**Adjusting strain along [0001] under uniaxial stress to reach a target volume per atom in Zr3Mn8Si (P3m1)**

Target for this search: a volume per atom of 13.73 Å³ for Zr3Mn8Si (P3m1), within 0.01 Å³, set by choosing the strain along [0001] under uniaxial stress. The runs are done with CHGNet 0.3.0 in the chgnet package. We can run the calculations at -2.4, -1.2, 0 and +1.2 %, and at no other settings.

A first run at 0 % comes out at 13.69 Å³. At present the value is too low. Physics tells us that stretching a crystal usually gives it more volume, so +1.2 % comes next. Its result is 13.73 Å³. Here the result falls within the tolerance around the target 13.73 Å³, and the search ends.